Screening crystals of three elements for a target volume per atom

The target is a volume per atom of 23.5 Å³ within 1.0 Å³. Candidates are 14 crystals of three elements, calculated successively with r2SCAN+rVV10 in the unnamed plane-wave code. Each candidate's mean atomic mass is available beforehand:

| candidate | structure | mean atomic mass (u) |
|---|---|---|
| Al2TlAs3 | P-3m1 | 81 |
| TiPtF6 | R-3m | 45 |
| TlSbO2 | I4_1/amd | 90 |
| KScS2 | P4/nmm | 37 |
| BaTeH6 | Fm-3m | 34 |
| LaAlS3 | cubic perovskite | 52 |
| Ti2SiN4 | C2/m | 26 |
| Be2As3P | R-3m | 46 |
| ZnSnI6 | Fm-3m | 118 |
| ScAlH6 | P4/mmm | 10 |
| CaCuI3 | cubic perovskite | 97 |
| Bi2Te2Se | R-3m | 150 |
| K2AuH3 | P-3m1 | 46 |
| Cs2RbCl3 | R-3m | 76 |

Earlier results for crystals of three elements show that a higher mean atomic mass mostly goes with a larger volume per atom, which guides the choice.

The calculation begins with Bi2Te2Se and yields 33.0 Å³.

Too high. A lower mean atomic mass is needed, so ZnSnI6 (mean atomic mass 118 u) is calculated, giving 46.7 Å³.

Contrary to the rule of thumb, ZnSnI6 moved the result away from the target. The mean atomic mass alone does not decide, and the search goes on. Since the value lies above the target, we turn to KScS2, whose mean atomic mass is lower at 37 u. It gives 23.0 Å³.

This is the crystal sought, found after three runs.